Screening of crystals that contain indium for a target effective electron mass

Among 9 crystals that contain indium, which one reaches an effective electron mass of 0.31 mₑ within 0.01 mₑ? r2SCAN calculations in VASP test one candidate at a time.

Earlier calculations give the minimum direct gap of each candidate:

| candidate | structure | minimum direct gap (eV) |
|---|---|---|
| Sc3InO6 | Cm | 4.3 |
| AlIn2SbP2 | Imm2 | 0.7 |
| In2Cd3SnO8 | Cm | 0.8 |
| AlIn5As5P | Pm | 0.5 |
| AlInO3 | R3c | 3.1 |
| AlInCu2Te4 | I-4 | 1.0 |
| Sc2AlIn3N6 | Fmmm | 1.7 |
| Al2GaIn2As5 | R3m | 0.6 |
| GaInAg2O4 | P-3m1 | 1.7 |

For crystals that contain indium, earlier results link a larger minimum direct gap to a larger effective electron mass in most cases. The choice of the next candidate follows this trend. For the first candidate, Sc2AlIn3N6, the effective electron mass comes out as 0.16 mₑ. The result is too low. A crystal with a larger minimum direct gap follows, AlInO3 at 3.1 eV, and gives 0.31 mₑ. The result lies within the tolerance, so this crystal is the one sought. The search took two runs.